### Search over strain along [0001] under uniaxial stress for a set volume per atom of Zr4HfN5 (R-3m)

Question: at which strain along [0001] under uniaxial stress does the volume per atom of Zr4HfN5 (R-3m) reach 12.114 Å³, within 0.010 Å³? Calculations with PBE in VASP 6.6.1 are used to find out. The available settings are -1.5, 0, +1.5 and +3 %, and no others can be run.

Beginning with 0 %, the value comes out at 12.045 Å³. Current value too low. As stretching a crystal usually gives it more volume, +3 % is the setting to try now. It gives 12.198 Å³. On a linear estimate the target lies at about +1.4 %. The closest setting that can be run is +1.5 %: 12.119 Å³. Close enough to 12.114 Å³. Stopped after three runs.